### Finding the pressure that gives NaTaN2 (R-3m) a desired maximum zone-centre phonon frequency without LO shift

Suppose we need the maximum zone-centre phonon frequency without LO shift of NaTaN2 (R-3m) to be 697 cm⁻¹, within 2 cm⁻¹. Calculations with PBEsol in VASP tell us which pressure achieves this. Calculations are available only at the following settings: 0, 2.5, 5, 7.5 and 10 GPa.

Starting at 0 GPa, the result is 664 cm⁻¹. The opening run was placed at the edge of the range of settings. Its result fell short of the target, which leaves only the settings on one side to explore. Moving to 2.5 GPa gives 673 cm⁻¹. The last two runs, joined by a straight line, suggest about 9.2 GPa. We therefore try 10 GPa, the nearest available setting, which gives 696 cm⁻¹. The result lies within the tolerance of the target value, so no further runs are needed.